The target is a strain normal to the plane of -1.2 % (within 0.1 %) for Al3In3As2N4 (P3m1). Calculations with MACE-MPA-0 in MACE locate the required biaxial strain in the (0001) plane. We considered exclusively the values -1.5, -0.75, +0.75 and +1.5 %.

The first run, at +0.75 %, gives -0.6 %. The value so far is too high. Since a crystal that is stretched in a plane usually gets thinner across it, the next run uses +1.5 % and gives -1.2 %. This lies within the tolerance of the target, so the search ends after two runs.